Which of 14 crystals of three elements has a minimum direct gap of 3.4 eV, to within 0.1 eV? To find out, the minimum direct gap is calculated for one candidate at a time with rev-vdW-DF2 in CP2K. The table below gives the mean atomic mass, already known, for each of the candidates.

```
candidate              mean atomic mass (u)
AlGa2N3 (P-3m1)                          35
PdPtS4 (P2_1/c)                          72
SnSeS (Cm)                               77
InB3N4 (P-43m)                           25
Hf3Se2S4 (P-3m1)                         91
TiNiSi (half-Heusler)                    45
YGaN2 (R-3m)                             47
Pb5Te4Se (I4/mmm)                       163
NbS2Cl2 (C2/m)                           46
Sn2Se3S (P3m1)                           84
Mo2SeS3 (Pmc2_1)                         61
Cs3RbF4 (Im-3m)                          70
TiGeO4 (P2_1/c)                          31
CsAg2Cl3 (Cmcm)                          76
```

Previous results for crystals of three elements suggest a useful rule: where the mean atomic mass is higher, the minimum direct gap is mostly smaller. The search makes use of this. Beginning with Pb5Te4Se, we obtain a minimum direct gap of 0.5 eV. The last result is too low. Going to a lower mean atomic mass means Hf3Se2S4, with 91 u, and its result is 0.9 eV. To bring the value up, the next choice has a lower mean atomic mass: TiGeO4, at 31 u, giving 1.4 eV. Too low, so we turn to a lower mean atomic mass, choosing InB3N4 (25 u), which gives 3.4 eV. This crystal is the one the search set out to find.